**Search among films that contain niobium by minimum direct gap**

Which of 12 films that contain niobium has a minimum direct gap of 0.887 eV, within 0.100 eV? The minimum direct gap is calculated for one candidate at a time with PBEsol in GPAW 26.7.0.

Known values of mean nearest-neighbour distance, from earlier calculations, are collected in the table below for all candidates.

| candidate | crystal structure | film | mean nearest-neighbour distance (Å) |
|---|---|---|---|
| KLiNb2Se4(11-20) | P-3m1 | 8.8 Å | 2.578 |
| Sc2TaNbO8(001) | Immm | 6.8 Å | 1.956 |
| Nb2SeCO2(100) | P2_1 | 10.9 Å | 2.018 |
| LiNbS2(10-10) | P6_3/mmc | 5.8 Å | 2.430 |
| NbVO5(010) | Cm | 3.7 Å | 1.734 |
| YNbSN2(11-20) | P-6m2 | 5.5 Å | 2.101 |
| LiNbS3(11-20) | R-3 | 9.2 Å | 2.340 |
| Ba2LaNbO6(010) | C2/m | 9.1 Å | 2.148 |
| YNbO4(100) | P2_1 | 5.1 Å | 1.963 |
| Nb2O5(110) | C2/m | 3.7 Å | 1.823 |
| NbBiTe4(100) | Pmn2_1 | 5.7 Å | 2.737 |
| NbCuO3(11-20) | R-3c | 10.3 Å | 1.878 |

Guiding the choice is a trend seen in earlier results for films that contain niobium: a larger mean nearest-neighbour distance mostly goes with a smaller minimum direct gap. A first calculation, for KLiNb2Se4(11-20), yields a minimum direct gap of 0.709 eV. Since the result is too low, the next candidate has a smaller mean nearest-neighbour distance. LiNbS2(10-10), with 2.430 Å, gives 0.278 eV. Contrary to the rule of thumb, the result for LiNbS2(10-10) is further from the target. The mean nearest-neighbour distance alone does not settle the matter, and the search proceeds. With the value below the target, Ba2LaNbO6(010) is tried next for its smaller mean nearest-neighbour distance of 2.148 Å. The result is 2.107 eV. According to a straight line through the last two results, the target corresponds to a mean nearest-neighbour distance near 2.336 Å. LiNbS3(11-20), whose mean nearest-neighbour distance of 2.340 Å is closest among those left, yields 0.873 eV. Since the result falls within the tolerance of the target, this crystal is the answer and the search ends.